Using PBE in VASP 6.6.1, we look for the biaxial strain in the (001) plane at which the in-plane stress of CuAgHgI4 (P222) equals -0.25 GPa to within 0.04 GPa. For this question the available settings are -2, -1, +1 and +2 %. Intermediate values cannot be run.

A first run at +1 % yields 0.21 GPa. The result so far is too high, and more stretching needs more tensile stress. On that basis the search continues with -2 %, which returns -0.48 GPa. A linear estimate from the last two runs puts the target near -1.0 %. We run at -1 %, the closest setting available, and get -0.24 GPa. This meets the target of -0.25 GPa within the tolerance, so no further runs are needed.

The following table gathers the runs described so far, in the sequence in which they were made.

| strain (%) | in-plane stress (GPa) |
|---|---|
| 1 | 0.21 |
| -2 | -0.48 |
| -1 | -0.24 |